To find which of 15 films with (110) faces that contain silicon reached a surface energy of 1.97 J/m², within 0.07 J/m², candidates were calculated singly with PBE in Quantum ESPRESSO. Previous calculations supplied the starting point, namely the mean nearest-neighbour distance of each candidate, listed here.

| candidate | crystal structure | film | mean nearest-neighbour distance (Å) |
|---|---|---|---|
| MoSiGe(110) | I4mm | 7.0 Å | 2.575 |
| RuSi(110) | CsCl type | 16.6 Å | 2.498 |
| VNiSi(110) | half-Heusler | 7.8 Å | 2.320 |
| WSiGe(110) | Cmcm | 12.1 Å | 2.560 |
| SiCO4(110) | C222_1 | 4.5 Å | 1.440 |
| CoNiSiGe(110) | Pmm2 | 9.0 Å | 2.343 |
| SiS2(110) | I-42d | 8.0 Å | 2.080 |
| CoSi2(110) | fluorite | 5.7 Å | 2.296 |
| Mn2RuSi(110) | F-43m | 4.1 Å | 2.494 |
| TiSiO4(110) | I4_1md | 6.6 Å | 1.770 |
| WSi2(110) | I4/mmm | 13.7 Å | 2.556 |
| ZrTiSi4(110) | F222 | 6.4 Å | 2.507 |
| HfSi(110) | NiAs type | 9.7 Å | 2.677 |
| TiSiGe(110) | F222 | 8.5 Å | 2.547 |
| FeRu2Si(110) | Heusler | 6.3 Å | 2.509 |

Previous calculations on films with (110) faces that contain silicon had shown a tendency for the surface energy to be higher when the mean nearest-neighbour distance was larger. That tendency guided which candidate came next. SiCO4(110) was calculated first. Its surface energy came to 0.42 J/m². The result fell short, so a crystal with a larger mean nearest-neighbour distance came next. VNiSi(110), at 2.320 Å, gave 1.92 J/m². This crystal met the target, and the search ended there.